**Which of the crystals of three elements reaches a given maximum zone-centre phonon frequency without LO shift**

The runs below search 15 crystals of three elements for one whose maximum zone-centre phonon frequency without LO shift is 752.40 cm⁻¹, allowing 20.00 cm⁻¹ either way. Each run covers one candidate and uses GFN1-xTB in tblite. For each candidate, the volume per atom is already known from previous calculations. These values are listed below.

```
candidate  structure  volume per atom (Å³)
Ga2In3P5         R3m                 24.61
B3AsP2          Imm2                 12.33
Ti4CN3         Pm-3m                  9.37
Ga4SbAs3       P-43m                 25.33
Si3GeSn6          Cm                 28.49
HfTi6C7         R-3m                 10.08
Al4InP5          R3m                 22.48
Ga6SbAs5          Cm                 24.86
Si4SnC5        I-4m2                 11.66
Si5Ge8Sn3         Cm                 24.67
Al2In3P5        Imm2                 24.25
B5P4N             Cm                 10.62
Ga4SnO8         C2/m                 11.53
Ti4CN3          Pmmm                  9.37
GaIn3P4          R3m                 25.32
```

Within crystals of three elements, previous results show an opposite trend between the two properties: as the volume per atom increases, the maximum zone-centre phonon frequency without LO shift mostly decreases. The next candidate is chosen with this in mind. The first candidate is Si4SnC5, and its maximum zone-centre phonon frequency without LO shift comes out as 791.09 cm⁻¹. Too high, so the next choice is B3AsP2, whose volume per atom is larger (12.33 Å³). The result is 762.14 cm⁻¹. This crystal meets the target of 752.40 cm⁻¹, which ends the search.